Among 14 crystals of space group I-42d, we look for an estimated Vickers hardness of 12.37 GPa with a tolerance of 0.50 GPa. The estimated Vickers hardness of each candidate is calculated with PBEsol in VASP 6.6.1, one at a time. The table below lists the volume per atom for each candidate. These values come from earlier calculations.

```
candidate  volume per atom (Å³)
InAlSb2                   31.79
Si2GeC                    14.82
Ga2AsP                    21.32
InAlN2                    12.71
In2AsP                    26.75
GaAlN2                    10.91
B2PN                       8.50
Ga2SbP                    23.88
GaAlAs2                   22.83
BSi2As                    16.16
GaInN2                    13.27
Al2AsP                    21.65
GaAlP2                    20.30
GaAlSb2                   28.98
```

The choice is guided by earlier results for crystals of space group I-42d. In these, the crystals with a larger volume per atom mostly have a lower estimated Vickers hardness.

The first calculation is for GaAlN2 and gives 16.97 GPa. Too high. Following the rule of thumb, we pick Si2GeC, with a larger volume per atom of 14.82 Å³. The result is 14.58 GPa. From the last two results, a straight line points to a volume per atom near 18.44 Å³. GaAlP2 is nearest among those left, with 20.30 Å³, and gives 7.42 GPa. Linear estimate from the last two results: volume per atom about 16.51 Å³. The nearest remaining candidate, BSi2As at 16.16 Å³, gives 12.57 GPa. This crystal meets the target of 12.37 GPa within the tolerance. The search ends here, after four runs.